Calculations with r2SCAN in VASP are used to find a pressure for TiWO5 (Pmn2_1). At that setting, the minimum direct gap should equal 1.72 eV within 0.02 eV. Runs are possible at 0, 5, 10 and 15 GPa, and at no other setting.

The first setting is 0 GPa. It gives 2.14 eV.

The value from the first run is too high. That run used the outermost setting, so nothing lies further in that direction. We therefore turn to 5 GPa, and obtain 1.87 eV.

A straight line through the two latest results suggests about 7.8 GPa. Since 10 GPa is the nearest setting, we run there. It gives 1.73 eV.

The target of 1.72 eV is thus met. The search required three runs.